We search for the biaxial strain in the (11-20) plane that brings the mean nearest-neighbour distance of Al2AsP (R3m) to 2.420 Å, within 0.001 Å, using PBEsol calculations in GPAW 26.7.0. The available settings are limited to 0, +0.75, +1.5 and +2.25 %.

The first run, at 0 %, gives 2.395 Å. The current value is too low, and stretching a crystal usually moves its atoms apart. The search therefore moves to +1.5 %, which yields 2.411 Å. A straight line through the two latest results meets the target near +2.34 %, so +2.25 % is run next. It gives 2.420 Å. The result is within tolerance, which ends the search after three runs.